This search covers 15 crystals that contain bromine and targets a band gap of 0.851 eV within 0.100 eV. The band gap is calculated for each candidate in turn, with PBE in GPAW. Earlier calculations give the formation energy of each candidate, listed below.

| candidate | formation energy (eV/atom) |
|---|---|
| KTiPBr2 (P-6m2) | -1.0954 |
| Mg3Br4F2 (I4/mmm) | -2.0770 |
| NbBrO2 (P4/mmm) | -2.0201 |
| Ag3BrCl2 (Immm) | -0.4254 |
| Cs2Li2Br3Cl (P4mm) | -1.8019 |
| CsTlBr3 (cubic perovskite) | -1.2142 |
| Zr2Ge2PBr (P4mm) | -0.7824 |
| Hg2BiBr (R3m) | -0.1614 |
| Cu2BrN (P3m1) | 0.4556 |
| CsPbBr3 (cubic perovskite) | -1.3965 |
| KInBr2 (P-3m1) | -1.2679 |
| CsGeBr2Cl (Cm) | -1.2916 |
| Rb3PBr6 (Fm-3m) | -1.2168 |
| Ti2PBr (P-6m2) | -0.8590 |
| Cs4SnPBr3 (P-6m2) | -1.1699 |

In earlier results for crystals that contain bromine, candidates with a higher formation energy were mostly those with a smaller band gap. This informs which one we try next.

Rb3PBr6 comes first, and its band gap is 2.539 eV.

To bring the value down, the search moves to a higher formation energy and takes Ag3BrCl2 (-0.4254 eV/atom), which gives 0.787 eV.

With this result the crystal meets the target of 0.851 eV, and we stop after two runs.